The question here is at which pressure the lattice parameter b of TaNbN2 (P2/m) reaches 3.0891 Å, within 0.0020 Å. I answer it with calculations using PET-OMAD-S in UPET 0.3.1. The calculations can be set up at 0, 3, 6 and 12 GPa, and at no other settings.

The run at 0 GPa comes out at 3.0992 Å. So far the result is too high. It is known that pressure usually shortens the lattice parameters. That points to 6 GPa as the next setting, and it gives 3.0804 Å. Linearly, the last two runs point to about 3.2 GPa. The run at 3 GPa, as close as the settings allow, gives 3.0896 Å. That meets the target: at 3 GPa the value is 3.0896 Å, close enough to 3.0891 Å. The search took three runs.